Among 10 films that contain barium, I looked for one with an electron affinity of 1.594 eV within 0.060 eV, calculating the electron affinity with HSE06@PBE in GPAW for one candidate at a time. The structures used here had been relaxed with PBEsol in advance. Earlier calculations provide the band gap for each of the candidates. These values are collected in the table below.

| candidate | crystal structure | film | band gap (eV) |
|---|---|---|---|
| BaSrSn2S4(010) | – | 12 Å, Sr at the surface | 2.4 |
| BaSeO3(010) | P2_1/m | 11.3 Å | 4.9 |
| BaSrI2F2(010) | P2_1/m | 4.6 Å | 5.4 |
| Ba2LiReO6(110) | Fm-3m | 11.4 Å | 3.3 |
| BaHCl(100) | P4/nmm | 10.9 Å | 4.4 |
| Ba2ZnO3(001) | C2/c | 18.7 Å | 4.0 |
| Ba2ZrS4(100) | I4/mmm | 9.9 Å | 2.4 |
| BaCaTe2(110) | – | 10 Å, Ca at the surface | 2.4 |
| BaSrCl4(101) | P4/mmm | 16.3 Å | 6.5 |
| Ba2AgSb(110) | Heusler | 11.6 Å | 0.4 |

Among films that contain barium, a larger band gap has in earlier calculations mostly gone together with a smaller electron affinity, and I relied on this to choose the next candidate.

The first candidate was BaSrSn2S4(010), for which I obtained an electron affinity of 2.048 eV. The value exceeds the target. I therefore chose a candidate with a larger band gap, namely Ba2LiReO6(110) (3.3 eV), and obtained 3.370 eV. The calculation for Ba2LiReO6(110) departs from the rule of thumb, moving away from the target. Other factors besides the band gap evidently play a role. I proceeded with the search. With the result too high, I selected BaSrCl4(101), which has a larger band gap of 6.5 eV. It yielded 1.600 eV. This matches the target of 1.594 eV within the tolerance, so the search ended here after three runs.